Our goal is a defect formation energy of 15.294 eV, within 0.600 eV, among 11 vanadium vacancies in crystals that contain oxygen. We run PBEsol in the unnamed code on one candidate at a time. For each candidate, the maximum shift of a host atom is known from previous calculations:

| candidate | crystal structure | defect | max. shift of a host atom (Å) |
|---|---|---|---|
| V2O3 | R-3c | V vacancy, cell of 39 atoms | 0.1 |
| NbVO4 | Imm2 | V vacancy, cell of 23 atoms | 0.3 |
| Sr2VO4 | I4/mmm | V vacancy, cell of 34 atoms | 0.3 |
| V6O7F5 | Amm2 | V vacancy (next to 1 F and 5 O), cell of 35 atoms | 0.3 |
| Na3VO4 | I-42m | V vacancy, cell of 31 atoms | 1.4 |
| VClO | – | V vacancy, sheet, cell of 23 atoms | 0.2 |
| VCrO3 | R3c | V vacancy, cell of 39 atoms | 0.2 |
| NbVO5 | Cc | V vacancy, cell of 27 atoms | 0.9 |
| VO2 | P4_2/mnm | V vacancy, cell of 23 atoms | 0.3 |
| MgVO2 | C2/m | V vacancy, cell of 31 atoms | 0.2 |
| TiVO4 | P-42_1m | V vacancy, cell of 23 atoms | 0.3 |

Among vanadium vacancies in crystals that contain oxygen, a larger maximum shift of a host atom mostly goes with a higher defect formation energy, according to earlier results. That helps us decide which candidate to try.

The first candidate is the V vacancy in Sr2VO4, and its defect formation energy comes out as 5.055 eV.

Since the result is too low, the next candidate should have a larger maximum shift of a host atom. We take the V vacancy in NbVO5 (0.9 Å) and get 15.401 eV.

This is the one we were looking for, found after two runs.